Finding the biaxial strain in the (0001) plane that gives Al2O3 (R-3c) a chosen volume per atom

At which biaxial strain in the (0001) plane does the volume per atom of Al2O3 (R-3c) come to 8.79 Å³, within 0.02 Å³? Calculations with PBEsol in Quantum ESPRESSO 7.5 answer this. Runs are available only at the following settings: 0, +0.8, +1.6 and +2.4 %.

Starting at 0 %, the calculation gives 8.59 Å³. Going to +0.8 % is the natural next step, because the value is too low and stretching a crystal usually gives it more volume. The run at +0.8 % gives 8.70 Å³. A straight line through the last two runs reaches the target at about +1.45 %. The nearest available setting is +1.6 %, which gives 8.80 Å³. This result is close enough to the target of 8.79 Å³, and the search stops after three runs.